Cd3SeS2 (Cm): determination of the share of S replaced by Te required for a specified mean nearest-neighbour distance

The aim is to establish, by PBE+D3(BJ) calculations in CP2K 2026.2, the share of S replaced by Te at which the mean nearest-neighbour distance of Cd3SeS2 (Cm) equals 2.6083 Å to within 0.0080 Å. For this study, calculations are possible at 0, 25, 50, 75 and 100 % and at no other setting.

The first run, at 75 %, gives 2.6705 Å.

This is too high, and a single run does not show which way to go, so a second run was made at 50 %. It gives 2.6319 Å.

Drawing a straight line through the two most recent results puts the target near 35 %. At 25 %, the closest available setting, the result is 2.6049 Å.

The value falls within tolerance, which concludes the search after three runs.